Finding the strain along [010] under uniaxial stress that gives HfTi3O8 (Immm) a chosen volume per atom

At which strain along [010] under uniaxial stress does the volume per atom of HfTi3O8 (Immm) reach 10.84 Å³, within 0.01 Å³? Calculations with PET-OMAD-S in UPET answer this. Only a discrete set of settings can be examined here, namely -0.75, 0, +0.75 and +1.5 %.

We begin at −0.75 % and obtain 10.77 Å³. It helps here to recall that stretching a crystal usually gives it more volume. The value obtained so far is too low, so the next run uses +0.75 %, on the side this indicates, and yields 10.88 Å³. A linear estimate from the last two runs places the target near +0.20 %. We take the nearest available setting, 0 %, and obtain 10.82 Å³. No available setting reaches 10.84 Å³ within the tolerance. The target lies between the results for the neighbouring settings 0 % and +0.75 %, but neither result is close enough. The closer of the two is 0 %, with 10.82 Å³. A straight line between the two results reaches the target at about +0.25 %.